For BaSe (rock salt), we search for the biaxial strain in the (001) plane that brings the strain normal to the plane to 0.44 %, allowing a deviation of 0.05 %. All runs use PET-MAD-S 1.6+D3(BJ) in UPET. Only the following settings are available for runs: -1.5, -0.75, +0.75 and +1.5 %.

Starting at +1.5 %, we find -0.45 %. At this stage the value is too low. Physics helps with the next step: a crystal that is stretched in a plane usually gets thinner across it. We therefore choose +0.75 %, which gives -0.22 %. Drawing a straight line through the last two results, we expect the target near -1.40 %. We run at -1.5 %, the closest setting available, and obtain 0.46 %. That is within the tolerance, and the search is complete.